We seek the share of I replaced by Br that brings the volume per atom of CsRbSnI6 (F-43m) to 34.06 Å³. The tolerance is 0.40 Å³. Calculations use PET-OMAD-S in UPET 0.3.1. Calculations are available only at 0, 33.3, 66.7, 83.3 and 100 %.

The search begins at 83.3 %, with a result of 35.84 Å³. This exceeds the target. A single run gives no direction. At 100 %, the result is 34.19 Å³. The target is reached within the tolerance. In total, two runs were made.